**Selecting from crystals of three elements by minimum direct gap**

The search covers 13 crystals of three elements and seeks a minimum direct gap of 3.634 eV, within 0.100 eV, using PBE in CP2K for one candidate after another. The table below lists the formation energy for each candidate, taken from earlier calculations.

```
candidate          formation energy (eV/atom)
ScAlAs2 (R3m)                           -0.63
NaLuO2 (I4_1/amd)                       -2.78
LaNO4 (I4_1/amd)                        -1.32
Sc4GeO8 (C2/m)                          -3.01
LiBiO3 (R-3)                            -1.13
Ba3Y2S6 (I4/mmm)                        -2.12
SnPb4S5 (R-3m)                          -0.53
Cs6Br4O (R-3c)                          -1.67
Cd3Te2Se (P3m1)                         -0.50
AlB2N3 (Cm)                             -0.91
CdSnO3 (Cm)                             -1.27
SrZrO3 (Pnma)                           -3.29
ZnSnP2 (I-42d)                          -0.21
```

Among crystals of three elements, a higher formation energy mostly goes with a smaller minimum direct gap, according to earlier results. The search uses this to choose candidates.

A calculation for SnPb4S5, the first candidate, gives a minimum direct gap of 0.259 eV. The value is too low, so SrZrO3, with a lower formation energy of -3.29 eV/atom, comes next and gives 3.780 eV. The last two results, joined by a straight line, point to a formation energy of about -3.18 eV/atom. Sc4GeO8 (-3.01 eV/atom) lies nearest and gives 3.395 eV. The search ends without a match. The results so far and the rule that guides the search place the wanted crystal at a formation energy between -3.29 eV/atom and -3.01 eV/atom, but no untried candidate falls in that range. The closest result belongs to SrZrO3, at 3.780 eV.